At what pressure does the volume per atom of In3BP4 (P-43m) come to 22.23 Å³, within 0.03 Å³? To find out, calculations were run with GFN1-xTB in tblite. Calculations are available only at the settings 0, 0.5, 1, 1.5 and 2 GPa.

The search begins at 0 GPa, where the result is 22.37 Å³. It is established that pressure lowers the volume per atom. Since the value so far is too high, the search moved to 0.5 GPa, where the calculation gave 22.23 Å³. The result falls within the tolerance, which ends the search after two runs.